### Selecting from crystals that contain scandium by density of states near the Fermi level

Find which of 9 crystals that contain scandium has a density of states near the Fermi level within 0.030 states/eV per atom of 0.329 states/eV per atom. Each candidate is calculated in turn, using PBE in GPAW.

We begin with the mean nearest-neighbour distance of each candidate, known from earlier calculations.

| candidate | mean nearest-neighbour distance (Å) |
|---|---|
| ScN (NiAs type) | 2.259 |
| BaScInSi2 (Cmmm) | 2.785 |
| ScBSe3 (I-4m2) | 2.323 |
| ScZn2Au (Heusler) | 2.782 |
| ScGa (CsCl type) | 2.906 |
| Sc2AlP3 (P-6m2) | 2.626 |
| ScVC2 (R-3m) | 2.154 |
| Y4MgScOs2 (R-3m) | 3.048 |
| SrSc2HfGe2 (I4mm) | 2.926 |

Earlier results for crystals that contain scandium show that those with a larger mean nearest-neighbour distance mostly have a higher density of states near the Fermi level. This guides the choice.

The first candidate is ScGa. Its density of states near the Fermi level comes out at 0.464 states/eV per atom.

Too high. We therefore take BaScInSi2, whose mean nearest-neighbour distance is smaller (2.785 Å), and obtain 0.506 states/eV per atom.

For BaScInSi2 the value moved the wrong way, so the mean nearest-neighbour distance is clearly not the only factor. The search carries on. Since the value exceeds the target, we choose a smaller mean nearest-neighbour distance: Sc2AlP3 (2.626 Å), which gives 0.183 states/eV per atom.

A straight line through the last two results puts the target at a mean nearest-neighbour distance of about 2.698 Å. Of those left, ScZn2Au is nearest (2.782 Å) and gives 0.331 states/eV per atom.

We have found the crystal matching 0.329 states/eV per atom, after four runs.